Among 10 crystals that contain silicon, the one with a band gap of 6.4 eV is to be found, to within 0.1 eV. The candidates are calculated one at a time in SIESTA 5.4.2 with LDA+U. The crystal structures used here had been relaxed beforehand with a different method, PBEsol.

Before the search is started, the mean atomic mass is known for every candidate, as shown below.

```
candidate	structure	mean atomic mass (u)
SiC2O6	C222	16
CdSiO3	R32	38
Si2SnO6	C222	30
CuSiO3	R32	28
ZnSiO3	R32	28
MgSiO3	C2/c	20
Li4Ti2SiGeO10	P-4m2	21
TiSi2O6	C222	22
TiSiO4	Cmmm	23
MgSiO3	R32	20
```

Earlier results for crystals that contain silicon show that those with a higher mean atomic mass mostly have a smaller band gap. This is used to guide the choice of the next candidate.

A value of 1.3 eV is obtained for TiSiO4, the first candidate.

This result is too low, so a crystal with a lower mean atomic mass is chosen next: SiC2O6, whose mean atomic mass is 16 u. It gives 6.4 eV.

The target of 6.4 eV is met by SiC2O6, for which 6.4 eV is obtained. In total, two runs were needed.